At which share of In replaced by Al does the lattice parameter a of Ga2In3P5 (I-4m2) come to 3.969 Å, within 0.008 Å? I tried to answer this with PET-OMAD-S calculations in UPET. Only the following settings could be computed: 0, 33.3, 66.7 and 100 %.

The first calculation, at 0 %, comes out at 4.022 Å.

At the edge of the available range, the first setting gives a value above the target. The search is thus restricted to one side. Setting 33.3 % is tried next and yields 3.968 Å.

That result lies within the tolerance, so two runs were all it took.

An interpolation between the runs suggests that exactly 3.969 Å is reached near 32.7 %.